# Searching films with (11-20) faces for a wanted maximum atomic spin moment

Which of 12 films with (11-20) faces has a maximum atomic spin moment of 1.9 μB, within 0.1 μB? To find out, we calculate the maximum atomic spin moment with PBE in GPAW 26.7.0, one candidate at a time.

Before starting, it helps to look at the density of states near the Fermi level of the candidates, which earlier calculations have already provided.

```
candidate,crystal structure,film,DOS within 0.2 eV of the Fermi level (states/eV per atom)
AlCoCu(11-20),P3m1,4.0 Å,0.82
Cr2SbAs(11-20),P-6m2,3.8 Å,0.46
Co2Rh(11-20),CdI2 type,3.9 Å,1.52
FeNi(11-20),WC type,7.5 Å,1.10
Ni2H(11-20),R-3m,5.1 Å,1.48
CrSb(11-20),NiAs type,8.0 Å,0.56
AlCo(11-20),R-3m,5.4 Å,1.00
MnCdTe2(11-20),P-3m1,6.4 Å,0.31
Co2Ir(11-20),CdI2 type,6.6 Å,1.36
MnB2(11-20),P6/mmm,4.5 Å,0.47
NiPt(11-20),R-3m,5.4 Å,1.83
Zr3Hf2Fe(11-20),–,"10 Å, Fe at the surface",1.11
```

Our choice was guided by earlier results for films with (11-20) faces, which show that those with a higher density of states near the Fermi level mostly have a smaller maximum atomic spin moment. First we calculate FeNi(11-20), which gives 2.9 μB. We need to bring the value down, so the next crystal should have a higher density of states near the Fermi level. We pick Co2Rh(11-20) (1.52 states/eV per atom) and get 2.0 μB. This crystal fulfils the target of 1.9 μB. It is the one we were looking for, found after two runs.